**Locating a crystal of required minimum direct gap among crystals of space group I-42m that contain oxygen**

The task is to find, among 9 crystals of space group I-42m that contain oxygen, one with a minimum direct gap of 1.64 eV ± 0.20 eV. The candidates are calculated one after another with GLLB-SC in GPAW. The structures used here come from an earlier relaxation with PBE. The following table gives the known mean atomic mass of every candidate.

| candidate | mean atomic mass (u) |
|---|---|
| Zr3SnO8 | 43.36 |
| VCu3O4 | 38.20 |
| Zr3GeO8 | 39.52 |
| ZrHf2TiO8 | 52.01 |
| Zr3HfO8 | 48.35 |
| MgZn3O4 | 35.56 |
| ZrHf3O8 | 62.89 |
| NaScHf2O6 | 52.09 |
| TiAl2PbO6 | 40.50 |

For crystals of space group I-42m that contain oxygen, earlier results indicate that a higher mean atomic mass mostly goes with a larger minimum direct gap. The search uses this relation. The search begins with NaScHf2O6, and the result is 6.09 eV. The result is above the target. The next candidate should have a lower mean atomic mass, and VCu3O4 (mean atomic mass 38.20 u) gives 1.73 eV. Since this value is within the tolerance of the target, the crystal is the one sought, found after two runs.